### Which biaxial strain in the (0001) plane gives LaAuGe (P6_3mc) the right strain normal to the plane

The question here is at which biaxial strain in the (0001) plane the strain normal to the plane of LaAuGe (P6_3mc) reaches -2.051 %, within 0.200 %. We'll answer it with PBEsol calculations in the unnamed code. The runs are limited to -1.5, -0.75, +0.75 and +1.5 %, with nothing in between.

At -0.75 %, the result is 1.062 %. The value so far is too high, and we know that a crystal that is stretched in a plane usually gets thinner across it. That points us to +1.5 %, which gives -1.966 %. This is close enough to -2.051 %, within the tolerance, so the search is done after two runs.